This section records a search for the biaxial strain in the (010) plane that brings the band gap of Zn2SeS (Pmn2_1) to 2.680 eV, with a tolerance of 0.004 eV. All runs use GLLB-SC in GPAW 26.7.0. All crystal structures were relaxed beforehand with r2SCAN. Calculations are available only at the following settings: -0.8, 0, +0.8 and +1.6 %.

At 0 %, the first run yields 2.740 eV. That exceeds the target, but one point alone does not indicate which way to go. A second run at -0.8 % gives 2.758 eV.

Reversing direction, the next run is made at +0.8 %, and gives 2.712 eV. The last two runs, joined by a straight line, point to about +1.91 %. The nearest setting that can be used is +1.6 %, giving 2.677 eV. This is within the tolerance, and the search ends after four runs.